### Which of the crystals of space group P6_3/mmc comes closest to the wanted volume per atom

Among 16 crystals of space group P6_3/mmc, one is sought whose volume per atom equals 14.74 Å³ to within 0.90 Å³. Candidates are calculated one by one with PBEsol in VASP. For all candidates, the mean atomic mass is known in advance. The values are as follows.

```
candidate,mean atomic mass (u)
TiCr2,50.62
Ga3Ru2,82.26
Zn4AlInO7,39.64
Mg4ScAlO7,21.63
CsMgI3,107.58
PdGe,89.53
Na2Pt,80.35
BaZrTe3,122.27
TiCrN2,31.97
KZnAs,59.80
Zr3Al3C5,37.70
Zr3Hf,113.04
Zr2P2S,55.29
LaScO3,46.37
ScMn2,51.61
CaAuAs,103.99
```

In earlier results for crystals of space group P6_3/mmc, the mean atomic mass and the volume per atom mostly rise together: a higher mean atomic mass comes with a larger volume per atom. The search uses this. Starting with Mg4ScAlO7, the result is 11.29 Å³. The result falls short of the target. The next candidate should have a higher mean atomic mass, and TiCrN2, at 31.97 u, is chosen. It yields 8.93 Å³. TiCrN2 does not follow the expected trend, since its result lies further from the target. The mean atomic mass is not the only influence. The search is continued. A value below the target calls for a higher mean atomic mass. The choice is Zr2P2S, whose mean atomic mass is 55.29 u, and its result is 20.29 Å³. The last two results, taken on a straight line, point to a mean atomic mass near 43.90 u. The next candidate is therefore LaScO3, at 46.37 u, which gives 14.78 Å³. This crystal fulfils the condition. The search ends after four runs.